Among 13 sheets that contain phosphorus, we looked for a crystal whose ionisation energy came to 6.019 eV, to within 0.050 eV, running PBE+D3(BJ) in VASP for one candidate at a time. Earlier calculations had already given us the mean nearest-neighbour distance of all the candidates. They are listed here.

| candidate | form | mean nearest-neighbour distance (Å) |
|---|---|---|
| Pd3P2S8 | single layer | 2.1095 |
| SbPO4 | single layer | 1.6263 |
| VAgP2Se6 | single layer | 2.3119 |
| ScAgP2S6 | 2 layers | 2.1584 |
| Al2PCl | single layer | 2.2509 |
| HgPSe3 | 2 layers | 2.2879 |
| ZnPS3 | single layer | 2.1391 |
| NbInP2Br2 | single layer | 2.5333 |
| AsPO4 | 2 layers | 1.5943 |
| AgBiP2Se6 | 2 layers | 2.3385 |
| P2S3 | single layer | 2.1359 |
| SiP | single layer | 2.2650 |
| SnP2S6 | 2 layers | 2.0948 |

Earlier results for sheets that contain phosphorus showed that those with a larger mean nearest-neighbour distance mostly had a lower ionisation energy. We used that to guide the choice.

Our first calculation was for AsPO4 and gave an ionisation energy of 8.686 eV.

Since the result was above the target, we moved to a larger mean nearest-neighbour distance and took AgBiP2Se6 (2.3385 Å), which gave 5.433 eV.

Joining the last two results with a straight line, we put the target at a mean nearest-neighbour distance of roughly 2.2044 Å. We took ScAgP2S6, the closest one left at 2.1584 Å, and got 6.102 eV.

That was too high, so the next crystal had a larger mean nearest-neighbour distance. It was Al2PCl, with 2.2509 Å, and it gave 6.035 eV.

That matched 6.019 eV, which made this the crystal we had been after.